Suppose we need the mean nearest-neighbour distance of SrZrSnPbO6 (P4/mmm) to be 2.2166 Å, to within 0.0020 Å. At which pressure does that happen? Calculations with SevenNet-0 in SevenNet can tell us. In this tutorial, the only settings we can run are 0, 2.5, 5 and 7.5 GPa.

Our first try is at 0 GPa, and it gives 2.2393 Å.
So far the value is too high. Since pressure usually brings the atoms closer together, the next setting should lie on the side this points to, so we try 2.5 GPa. It gives 2.2278 Å.
Next, we draw a straight line through the last two points. It meets the target near 4.9 GPa, so we run at 5 GPa, the closest setting, and get 2.2169 Å.
This result is close enough to the target of 2.2166 Å, and the search stops here after three runs.